Which of 16 crystals of space group I-4 has a volume per atom of 26.56 Å³, within 0.90 Å³? The volume per atom is calculated with WC in SIESTA 5.4.2, one candidate at a time.

For guidance, here is the known mean atomic mass of each candidate:

```
candidate    mean atomic mass (u)
BaLiAgGeSe4                  80.1
AlGaAu2S4                    77.4
GaInAg2Te4                  113.8
Zr2TiGeO8                    35.9
Zr2TiNbO8                    37.6
ZnAg2SnS4                    66.0
AlGaAg2Te4                  102.9
InTlAg2S4                    82.9
Zr2HfTiO8                    44.7
ZrTi2SnO8                    36.1
ZnCu2SiS4                    43.6
Ga2HgSe4                     93.7
Zn2SiSnBi4                  139.2
Si9Ge                        32.5
GeSnSe4                      84.5
AlGaCu2S4                    44.0
```

We rely on a trend seen in crystals of space group I-4. There, the volume per atom is mostly larger when the mean atomic mass is higher. The trend applies only to crystals of space group I-4.

For the first candidate, Zn2SiSnBi4, the volume per atom is 32.80 Å³. The result is above the target, so we pick a crystal with a lower mean atomic mass. This is AlGaAg2Te4, with 102.9 u. It yields 30.13 Å³. By a linear estimate, the target corresponds to a mean atomic mass of about 54.4 u. Among those left, Zr2HfTiO8 (44.7 u) is closest. The calculation gives 10.91 Å³. The last two results, joined by a straight line, suggest a mean atomic mass of about 92.1 u. Next is Ga2HgSe4, whose mean atomic mass of 93.7 u comes nearest. It gives 25.98 Å³. Its result meets the target of 26.56 Å³. This crystal is the answer.